We determine, with PBEsol in VASP, the pressure at which CoNi2RuSi8 (R3m) attains a lattice parameter a of 3.7909 Å to within 0.0030 Å. Calculations are available only at 0, 2, 4, 6 and 8 GPa.

Starting at 6 GPa gives 3.7627 Å. With the value too low, the next step follows from physics: pressure usually shortens the lattice parameters. Hence 2 GPa, giving 3.7902 Å. This is within tolerance of the target, and no further runs are needed.